Calculations with PET-MAD-S 1.6 in UPET were used to find the strain along [1-100] under uniaxial stress at which the mean nearest-neighbour distance of LiNbO3 (R-3c) is 1.962 Å, within 0.001 Å. Only 0, +1, +2 and +3 % can be run, and nothing in between.

Starting at +1 % gives 1.972 Å.

Current result: too high. Stretching a crystal usually moves its atoms apart, so the correction points one way, and 0 % is the next run. It gives 1.962 Å.

That is within the tolerance of the target, so the search stops here after two runs.